The aim is to identify, among 10 crystals that contain zirconium, a crystal with a formation energy of -0.54 eV/atom within 0.10 eV/atom, calculating the formation energy of one candidate after another with PBE in VASP. Earlier calculations give the volume per atom of each candidate, as listed in the table below.

| candidate | structure | volume per atom (Å³) |
|---|---|---|
| K2ZrMoO6 | P4/mmm | 13.60 |
| ZrTi3B8 | P6/mmm | 9.04 |
| Zr3Mn6Mo4B | P6_3/mmc | 15.63 |
| Ca3ZrSn2O9 | Cmmm | 13.75 |
| Zr2V3Pb4 | P6_3/mcm | 21.49 |
| Sr2ZrRuO6 | Pmm2 | 13.56 |
| ZrHfRuN3 | P2_1/m | 11.45 |
| ZrHfTi2Si8 | C222 | 15.37 |
| Zr2HfTiN4 | P-6m2 | 11.42 |
| ZrHf4CoBi9 | P4/n | 25.56 |

Within crystals that contain zirconium, previous results suggest that a larger volume per atom usually comes with a higher formation energy, so the volume per atom serves as a guide. The crystal Ca3ZrSn2O9 comes first, and its formation energy turns out to be -2.45 eV/atom. To bring the result up, a crystal with a larger volume per atom is needed, and Zr2V3Pb4, with a volume per atom of 21.49 Å³, gives 0.23 eV/atom. The value is too high, which points to a smaller volume per atom. The next choice, Zr3Mn6Mo4B at 15.63 Å³, yields 0.17 eV/atom. To bring the result down, a crystal with a smaller volume per atom is needed, and ZrHfTi2Si8, with a volume per atom of 15.37 Å³, gives -0.52 eV/atom. The result lies within the allowed deviation from the target, and this crystal ends the search.